## Finding the crystal among crystals of space group P3m1 with the wanted effective electron mass

Which of these 12 crystals of space group P3m1 has an effective electron mass of 0.79 mₑ, within 0.03 mₑ? We calculate the effective electron mass one candidate at a time with SCAN in GPAW 26.7.0. Before these calculations, we relaxed all structures with r2SCAN.

The table below collects the band gap of each candidate, taken from earlier calculations.

| candidate | band gap (eV) |
|---|---|
| ZnCdTe2 | 1.0 |
| CdPbSeS | 0.8 |
| ScAgS2 | 1.9 |
| AlGeP | 1.0 |
| YGaN2 | 1.2 |
| ZnCdSe2 | 1.1 |
| GaInN2 | 0.6 |
| Si3CO8 | 5.8 |
| Si3SnO8 | 3.9 |
| ZnCdO2 | 0.3 |
| ScGaN2 | 2.5 |
| Al2Ga3InP6 | 1.5 |

Earlier results for crystals of space group P3m1 show that those with a larger band gap mostly have a larger effective electron mass. We use this to guide the choice.

First up is AlGeP, with an effective electron mass of 0.35 mₑ. To bring the value up to the target, we chose a crystal with a larger band gap, namely Si3SnO8 at 3.9 eV. The result is 0.79 mₑ. So this is the crystal we were looking for, and the search ends after two runs.